Finding the share of Cr replaced by Al at which Cr2CdS4 (spinel) attains a chosen mean nearest-neighbour distance

At what share of Cr replaced by Al does Cr2CdS4 (spinel) reach a mean nearest-neighbour distance of 2.4578 Å, within 0.0010 Å? I addressed this with a series of PBE calculations in VASP 6.6.1. Calculations can be carried out only at the following settings: 0, 25, 50, 75 and 100 %.

I began at 75 % and obtained 2.4496 Å.

The result is too low, but one point cannot show the direction of change, so I added a run at 50 %. This gave 2.4446 Å.

The change was in the wrong direction. Switching to 100 %, on the other side, gave 2.4582 Å.

This is close enough to 2.4578 Å to fall within the tolerance, so no further runs were needed.